Candidates are 9 crystals with the cubic Laves structure. Want elastic constant C44 at 42 GPa, within 1 GPa. PBEsol in the unnamed code, one at a time.

Earlier calculations give the volume per atom of each candidate. They are listed below.

<table>
<tr><th>candidate</th><th>volume per atom (Å³)</th></tr>
<tr><td>BaAl2</td><td>24.6</td></tr>
<tr><td>ZrFe2</td><td>13.8</td></tr>
<tr><td>HfZn2</td><td>15.8</td></tr>
<tr><td>TiZn2</td><td>14.4</td></tr>
<tr><td>ZrMn2</td><td>13.8</td></tr>
<tr><td>ThNi2</td><td>15.6</td></tr>
<tr><td>ZrZn2</td><td>16.1</td></tr>
<tr><td>TaNb2</td><td>18.1</td></tr>
<tr><td>NaNi2</td><td>13.5</td></tr>
</table>

Earlier results on crystals with the cubic Laves structure: as the volume per atom rises, the elastic constant C44 mostly falls. A larger volume per atom usually means a lower elastic constant C44. This guides which candidate to try.

Started with ZrZn2. Got 59 GPa. The value is too high. With a larger volume per atom of 18.1 Å³, TaNb2 is next and gives 59 GPa. Too high. Next comes BaAl2, whose volume per atom is larger at 24.6 Å³. Its result is 34 GPa. Search stopped. The results so far and the search rule say the wanted crystal should have a volume per atom between 18.1 Å³ and 24.6 Å³. No untried candidate falls in that range. Closest result: BaAl2, with 34 GPa.